# Target lattice parameter a for SiGe6C5 (Cm): scan of pressure

Sought: the pressure at which SiGe6C5 (Cm) has a lattice parameter a of 11.68 Å, within 0.02 Å. Calculations with PBEsol in the unnamed plane-wave code. Runs are possible only at 0, 4, 8 and 12 GPa.

At 12 GPa the value is 11.50 Å.

It is known that pressure usually shortens the lattice parameters. With the value too low, this favours 8 GPa, which gives 11.58 Å.

The last two runs, joined by a straight line, put the target near 3.0 GPa. At 4 GPa, the closest setting available: 11.69 Å.

The search is complete after three runs, as this result lies within tolerance.

All runs, in the order made:

| pressure (GPa) | a (Å) |
|---|---|
| 12 | 11.50 |
| 8 | 11.58 |
| 4 | 11.69 |